Among 8 crystals of space group Immm, one with a longitudinal speed of sound of 6.15 km/s (tolerance 0.06 km/s) is sought. Each candidate is calculated separately, SevenNet-0+D3(BJ) in SevenNet.

Earlier calculations give the mean nearest-neighbour distance of each candidate:

| candidate | mean nearest-neighbour distance (Å) |
|---|---|
| Hf2TiSnO8 | 2.020 |
| Sc2InN3 | 2.244 |
| Lu2InN3 | 2.341 |
| Al2InN3 | 2.031 |
| Y2InN3 | 2.398 |
| Zr2HfSiO8 | 1.923 |
| Ga2InN3 | 2.130 |
| HfTi2SiO8 | 1.875 |

For crystals of space group Immm, earlier results link mean nearest-neighbour distance and longitudinal speed of sound: where the mean nearest-neighbour distance is larger, the longitudinal speed of sound is mostly lower. This sets the order of the search. First candidate: Hf2TiSnO8, longitudinal speed of sound 6.49 km/s. The result is too high. Moving to a larger mean nearest-neighbour distance, Ga2InN3 at 2.130 Å gives 6.53 km/s. Ga2InN3 went the wrong way despite its mean nearest-neighbour distance, so the mean nearest-neighbour distance alone does not decide. Continuing. To bring the value down, Sc2InN3 is chosen for its larger mean nearest-neighbour distance (2.244 Å). Result: 7.43 km/s. Sc2InN3 does not follow the trend in mean nearest-neighbour distance and moves away from the target. Proceeding with the remaining candidates. To bring the value down, Y2InN3 is chosen for its larger mean nearest-neighbour distance (2.398 Å). Result: 6.17 km/s. Result for Y2InN3: 6.17 km/s, which meets the target.